The question is which of 9 elemental crystals has a Young's modulus of 429 GPa, within 10 GPa. I calculate the Young's modulus for one candidate at a time with vdW-DF-cx in VASP 6.6.1. Known values of the volume per atom, from earlier calculations, for each candidate:

```
candidate  structure  volume per atom (Å³)
Pt               fcc                  15.2
Ir               fcc                  14.2
Al               fcc                  16.3
Pd               fcc                  14.6
Rh               fcc                  13.6
Se            P3_121                  24.2
Co               fcc                  10.4
Ta               bcc                  17.8
Ni               fcc                  10.5
```

In earlier results for elemental crystals, the ones with a larger volume per atom have mostly shown a lower Young's modulus. This guides which candidate I try next.

1. My first calculation is for Ta. It gives 193 GPa.
2. With the result below the target, I go to a smaller volume per atom and calculate Rh (13.6 Å³). It gives 430 GPa.

This crystal is the one I was looking for, so the search ends here.